Suppose we want the minimum direct gap of Ba2TeS (R-3m) to be 2.69 eV, give or take 0.01 eV. What biaxial strain in the (0001) plane is needed? Calculations with HSE06@PBE, using GPAW, will tell us. Note for beginners: the structures were not relaxed with the same method. That step was done beforehand with r2SCAN. We are limited to a fixed set of settings here, namely -1.5, -0.75, 0, +0.75 and +1.5 %, so no other values can be chosen.

A first run at +0.75 % returns 2.73 eV. We are above the target, and we cannot tell from one result which way to go. A run at -0.75 % gives 2.63 eV. Using a linear estimate based on the last two runs, the target should lie at about +0.15 %. We try 0 %, the nearest available setting, which gives 2.68 eV. That is close enough to the target of 2.69 eV, and we can stop.